Matching a set effective electron mass across crystals that contain lithium

Candidates are calculated one after another until one has an effective electron mass of 0.210 mₑ, within 0.020 mₑ. The pool holds 8 crystals that contain lithium. The method is LDA in Quantum ESPRESSO 7.5. Each candidate has a band gap from earlier calculations. These values are collected in the table.

```
candidate	structure	band gap (eV)
LiLaSn2O6	Pmm2	1.682
LiHO	P4/nmm	4.232
Li2Zn3Te4	P-43m	1.423
CsLiO	P6_3/mmc	1.730
Li4Si3GeO10	P1	4.624
RbLiO	P6_3/mmc	2.568
LiMgAs	half-Heusler	1.244
Li2MoSnO6	R-3	2.449
```

For crystals that contain lithium, the band gap and the effective electron mass tend to rise together. A larger band gap usually means a larger effective electron mass. The search uses this pattern.

First, Li2Zn3Te4 is calculated. It gives 0.114 mₑ.

The result falls short. Next comes CsLiO, with a larger band gap of 1.730 eV. The calculation gives 0.455 mₑ.

The linear estimate from the last two results is a band gap of roughly 1.509 eV. LiLaSn2O6, with 1.682 eV, is the closest of those left, and its result is 0.237 mₑ.

No match was found. For the wanted crystal, the band gap should lie between 1.423 eV and 1.682 eV. This follows from the results so far and from the rule that guided the search. No candidate left untried falls between these values. The result nearest to this range was that of LiLaSn2O6, at 0.237 mₑ.